Calculations with PBEsol in GPAW 26.7.0, done one candidate at a time, were used to find which of 13 crystals that contain tantalum has a formation energy of −0.869 eV/atom, within 0.090 eV/atom.

The volume per atom of each candidate is known from earlier calculations:

```
candidate    structure  volume per atom (Å³)
TiTaW2Mo4         R-3m                  15.6
ZrTaCl6          Fm-3m                  28.8
ZrTaC2            R-3m                  11.7
TaNb4N5          P-6m2                  10.6
TaFeO4            P2/c                  10.9
Hf2Ta3C5          R-3m                  11.5
Ta2Se5            C2/m                  33.4
ScTaO4          Cmc2_1                  12.6
TaAsO4              Pc                  12.7
TaAu3Te2Se2       Cmm2                  28.6
ScTaPb2O6        Fm-3m                  13.3
Ta2Mo            P-3m1                  16.8
Ta3In5           Im-3m                  19.6
```

In crystals that contain tantalum, the volume per atom and formation energy have mostly moved together in earlier results: a larger volume per atom, a higher formation energy. That is used to pick the next candidate.

1. The first run, for TaFeO4, gives −2.154 eV/atom.
2. Below target, so the next candidate has a larger volume per atom: Ta3In5 at 19.6 Å³. It gives 0.406 eV/atom.
3. From a straight-line estimate the target should lie at a volume per atom of about 15.3 Å³. Next is TiTaW2Mo4 (15.6 Å³), giving −0.141 eV/atom.
4. Above target, so the next candidate has a smaller volume per atom: Hf2Ta3C5 at 11.5 Å³. It gives −0.818 eV/atom.

This crystal meets the target within the tolerance. Total: four runs.